Determination of the pressure that yields a target band gap in TaSbO5 (I4mm)

This section determines the pressure at which the band gap of TaSbO5 (I4mm) equals 2.01 eV to within 0.02 eV, using PBEsol calculations in VASP 6.6.1. The available runs are restricted to 0, 2, 4 and 8 GPa, and no intermediate settings can be computed.

A first calculation at 0 GPa gives 1.81 eV. The search began at an extreme of the available settings. The value obtained there was too low, which leaves only settings on one side. Of these, 2 GPa is taken next and gives 1.94 eV. Linear estimation from the last two results places the target near 3.1 GPa. The closest setting available is 4 GPa, where the value is 2.05 eV. The target, 2.01 eV, lies between the results for 2 GPa and 4 GPa, which are neighbouring settings, but neither result is within the tolerance. The closest is 4 GPa, with 2.05 eV. A linear interpolation between the two results reaches the target at about 3.3 GPa.

The table below lists every run from the preceding description, ordered by time of execution.

| pressure (GPa) | band gap (eV) |
|---|---|
| 0 | 1.81 |
| 2 | 1.94 |
| 4 | 2.05 |